In this protocol the strain along [0001] under uniaxial stress is varied until the volume per atom of Cs2TiF6 (P-3m1), calculated with PBEsol in VASP 6.6.1, matches 18.131 Å³ within 0.020 Å³. Only the settings 0, +1.2, +2.4 and +3.6 % are admissible in the runs, which means that the search proceeds over these values alone.

A first calculation at +3.6 % gives a value of 18.493 Å³.

As the current result is too high and stretching a crystal usually gives it more volume, the search continues on the side this indicates, with +1.2 %. That run gives 18.244 Å³.

Fitting a straight line to the last two results suggests a setting of about +0.1 %. The run at 0 %, which is closest to this estimate, gives 18.125 Å³.

That is close enough to the target, so the search stops at this point, having taken three runs.

All calculations made in the course of this search appear in the table below, in the order in which they were run.

```
strain (%)  volume per atom (Å³)
3.6                       18.493
1.2                       18.244
0                         18.125
```